Calculations with HSE06+D3 in VASP are used to find, among 14 crystals of three elements, a crystal with a band gap of 4.8 eV, within 0.1 eV. The candidates are treated one at a time. The following table lists the known mean atomic mass of each candidate.

<table>
<tr><th>candidate</th><th>structure</th><th>mean atomic mass (u)</th></tr>
<tr><td>H12C11S</td><td>P-1</td><td>7</td></tr>
<tr><td>YSiTe3</td><td>P-31m</td><td>100</td></tr>
<tr><td>Ca2Al2Se5</td><td>P-3m1</td><td>59</td></tr>
<tr><td>ScSiSe3</td><td>P-31m</td><td>62</td></tr>
<tr><td>H4C8N</td><td>P-1</td><td>9</td></tr>
<tr><td>ZrMo2O8</td><td>P-3m1</td><td>37</td></tr>
<tr><td>Zr2SeS3</td><td>P-3m1</td><td>60</td></tr>
<tr><td>Zr2Se3S</td><td>P-3m1</td><td>75</td></tr>
<tr><td>AlSbI6</td><td>C2/m</td><td>114</td></tr>
<tr><td>GaHgCl4</td><td>P-1</td><td>69</td></tr>
<tr><td>H3C4O</td><td>P2_1/c</td><td>8</td></tr>
<tr><td>SiTeS</td><td>Ima2</td><td>63</td></tr>
<tr><td>Al2TeSe</td><td>P-6m2</td><td>65</td></tr>
<tr><td>MgH6C2</td><td>P2_1/c</td><td>6</td></tr>
</table>

Among crystals of three elements, a higher mean atomic mass has generally been found to accompany a smaller band gap in earlier results. The selection of candidates is guided accordingly.

As the first candidate, AlSbI6 is calculated, yielding a band gap of 2.9 eV. The result is below the target, which points to a crystal with a lower mean atomic mass. For ScSiSe3, with a mean atomic mass of 62 u, the value obtained is 2.0 eV. This departs from the rule of thumb: the result for ScSiSe3 lies further from the target, so factors other than the mean atomic mass must also play a part. To raise the result, a candidate with a lower mean atomic mass is selected, namely H12C11S (7 u). It yields 3.5 eV. To raise the result, a candidate with a lower mean atomic mass is selected, namely MgH6C2 (6 u). It yields 4.9 eV. The result matches the target of 4.8 eV within the tolerance, so this crystal is identified as the one sought.